**The volume per atom of crystals with the fluorite structure that contain fluorine and the search for a target value**

Using PBEsol in Quantum ESPRESSO, we calculate the volume per atom of 11 crystals with the fluorite structure that contain fluorine one by one until a value of 17.156 Å³, within 0.300 Å³, is found.

For every candidate we already know the mean atomic mass, as given in the following table.

```
candidate  mean atomic mass (u)
SnF2                       52.2
BaF2                       58.4
PbF2                       81.7
HgF2                       79.5
TiF2                       28.6
MgF2                       20.8
CdF2                       50.1
CaF2                       26.0
SrF2                       41.9
BeF2                       15.7
VF2                        29.6
```

The search is guided by a trend seen in earlier results for crystals with the fluorite structure that contain fluorine, namely that those with a higher mean atomic mass mostly also have a larger volume per atom.

Starting with CdF2, we obtain a volume per atom of 12.982 Å³. We are below the target, so a crystal with a higher mean atomic mass comes next. For HgF2, with 79.5 u, the value is 14.214 Å³. Since the value is too low, we choose PbF2, which has a higher mean atomic mass of 81.7 u. The calculation yields 17.093 Å³. This value lies within the tolerance of the target, so this crystal is the one we were looking for.